## Looking through films that contain lutetium for a given band gap

We have 11 films that contain lutetium and want one whose band gap is 4.48 eV, plus or minus 0.20 eV. One candidate at a time, we calculate it with PBEsol in VASP. From earlier calculations, we already know the mean nearest-neighbour distance of each candidate:

```
candidate,crystal structure,film,mean nearest-neighbour distance (Å)
LuZnCuAs2(11-20),P3m1,8.1 Å,2.4890
NaLuS2(11-20),R-3m,5.8 Å,2.6270
LuOF(0001),R-3m,12.4 Å,2.2533
LuYPCl(11-20),R3m,7.8 Å,2.6615
Lu2O3(0001),P-3m1,16.9 Å,2.1959
LuSc2S3(110),–,"11 Å, Lu at the surface",2.5566
LuNbO4(110),I4_1/amd,7.6 Å,1.9057
LaLuO3(11-20),P3m1,7.5 Å,2.1772
Lu2S3(0001),R-3c,6.0 Å,2.4977
LuIn3(111),Cu3Au type,10.4 Å,3.1405
LuPO4(110),I4_1/amd,4.8 Å,1.6620
```

The choice is guided by earlier results for films that contain lutetium, in which a larger mean nearest-neighbour distance mostly came with a smaller band gap.

So we try Lu2O3(0001) first, and the band gap is 4.05 eV. We're under the target, so the next candidate should have a smaller mean nearest-neighbour distance. LaLuO3(11-20) has 2.1772 Å, and it comes out at 2.83 eV. The rule of thumb doesn't hold for LaLuO3(11-20): the result got further from the target, so other things matter besides the mean nearest-neighbour distance. Since that's too low, we look for a smaller mean nearest-neighbour distance. For LuNbO4(110) the mean nearest-neighbour distance is 1.9057 Å, and the result is 3.59 eV. Too low. We go to a smaller mean nearest-neighbour distance and take LuPO4(110), whose mean nearest-neighbour distance is 1.6620 Å. That gives 4.35 eV. This is close enough to the target of 4.48 eV, so the search can stop with this crystal.